**Finding the pressure that gives KCl (rock salt) a target elastic constant C11**

The aim of this search is to find the pressure at which the elastic constant C11 of KCl (rock salt) reaches 68.7 GPa, within 4.0 GPa. Each run is a PBEsol calculation in Quantum ESPRESSO 7.5. Calculations are possible at 0, 2, 4 and 8 GPa. Settings in between these values are not covered.

The search starts at 0 GPa, where the result is 45.1 GPa. Because the first run was made at an extreme setting and came out too low, every remaining choice lies on one side of it. The workflow therefore moves to 4 GPa, and this run returns 91.4 GPa. A straight line through the last two runs reaches the target at about 2.0 GPa. The nearest available setting is 2 GPa, which gives 69.0 GPa. With this result inside the tolerance, the workflow stops, having used three runs in total.